## Search over strain along [100] under uniaxial stress for a set uniaxial stress of Ni8W (I4/mmm)

The question is which strain along [100] under uniaxial stress brings the uniaxial stress of Ni8W (I4/mmm) to 5.071 GPa, within 0.700 GPa. Calculations with r2SCAN in the unnamed plane-wave code answer it. The available settings are -2.4, -1.2, +1.2 and +2.4 %. No others can be run.

The first run, at -1.2 %, gives -3.549 GPa. The value so far is too low. It is known that more stretching needs more tensile stress. This points to +1.2 %. The run there gave 3.020 GPa.

A straight line through the last two runs reaches the target near +1.9 %. The nearest available setting is +2.4 %. It gives 5.554 GPa. This is close enough to 5.071 GPa. The search is complete.